We want the share of Te replaced by S at which ZnTe (zinc blende) has a mean nearest-neighbour distance of 2.480 Å, give or take 0.020 Å, and find it with PBE in VASP 6.6.1. The runs are restricted to 0, 25, 50, 75 and 100 %. No other settings can be used.

A first calculation at 25 % yields 2.517 Å.

The value is too high, but one run alone does not tell us which way to move. A second run at 50 % gives 2.473 Å. This is within tolerance. The answer is 50 %, where the value is 2.473 Å, found after two runs.